The task: find one of 10 crystals of space group Cmmm that contain oxygen whose minimum direct gap is 1.189 eV, within 0.060 eV. We calculate candidates one by one with WC in GPAW 26.7.0. r2SCAN provides the relaxed structures. The calculations here start from them.

For all candidates the mean atomic mass is known in advance. Here it is:

| candidate | mean atomic mass (u) |
|---|---|
| Ta2O5 | 63 |
| BiSbO4 | 66 |
| TiGeO4 | 31 |
| HfSnO4 | 60 |
| Hf2GeSnO8 | 56 |
| ZrSnO4 | 46 |
| ZrHf2TiO8 | 52 |
| WTeO6 | 51 |
| TiSnO4 | 38 |
| SrZn2O3 | 44 |

Earlier data on crystals of space group Cmmm that contain oxygen show a trend. Those with a higher mean atomic mass mostly also have a larger minimum direct gap. We let this trend guide the search. We start with HfSnO4. The result is 2.113 eV. We need a lower value, so we move to a lower mean atomic mass. SrZn2O3 has 44 u and gives 1.297 eV. Above the target. Next comes TiSnO4, with a lower mean atomic mass of 38 u. It gives 1.535 eV. TiSnO4 breaks the rule of thumb. Its result moves away from the target. The mean atomic mass alone does not decide. We continue. We need a lower value, so we move to a lower mean atomic mass. TiGeO4 has 31 u and gives 1.190 eV. This is the crystal we are looking for, so the search ends.